In this exercise we ask at which share of Ag replaced by Pd the lattice parameter c of AlAg (WC type) reaches 4.4150 Å, within 0.0040 Å. We answer the question with PET-MAD-S 1.6 calculations in UPET 0.3.1. The set of possible settings is fixed: runs can be made at 0, 5.56, 8.33 and 12.5 %, but not at any other value.

The first calculation, at 0 %, yields 4.4664 Å. Since the first run already sat at an end of the range and came out too high, the search can only move the other way. 5.56 % gives 4.4291 Å.

The linear estimate based on the last two runs is about 7.7 %. Since 8.33 % is the nearest setting we have, we run there and find 4.4148 Å. That is close enough to the target of 4.4150 Å, and the search stops after three runs.